Screening crystals that contain aluminium for a target transverse speed of sound

r2SCAN calculations in VASP, one candidate at a time, are used to find which of 9 crystals that contain aluminium reaches a transverse speed of sound of 2.52 km/s within 0.20 km/s.

Each candidate's volume per atom, taken from earlier calculations, is listed in the table.

```
candidate   structure  volume per atom (Å³)
Al2GaAg3S6       P31m                 18.49
AlB3N4           Amm2                  7.04
AlIn3As3N        P3m1                 23.59
Sc3AlN          Pm-3m                 17.18
ScAlGa2O6          R3                  9.92
AlInBiP          P3m1                 28.72
Y3AlN4             Pm                 15.66
Al2AsP         Pmn2_1                 21.64
AlB3P4           Amm2                 13.86
```

For crystals that contain aluminium, earlier results link a larger volume per atom mostly to a lower transverse speed of sound. This guides the selection.

The calculation begins with AlB3P4 and yields 6.25 km/s.

To lower the result, the next candidate has a larger volume per atom: AlInBiP at 28.72 Å³, yielding 2.24 km/s.

To raise the result, the next candidate has a smaller volume per atom: AlIn3As3N at 23.59 Å³, yielding 2.41 km/s.

This crystal is the one sought, and the search ends.